Target: a volume per atom of 22.99 Å³ for SiGe7 (P-43m), to within 0.02 Å³. Variable: biaxial strain in the (001) plane. Calculations: PBE, GPAW 26.7.0. Calculations are available only at -1.5, -1, -0.5 and 0 %.

Run 1: 0 %, result 23.48 Å³. The result is too high. The next setting, −0.5 %, was taken on the side indicated by the fact that stretching a crystal usually gives it more volume. It gave 23.30 Å³. A straight line through the last two results puts the target near −1.36 %. At −1.5 %, the nearest setting available, the value is 22.99 Å³. This satisfies the tolerance for the target value 22.99 Å³, and the search ends after three runs.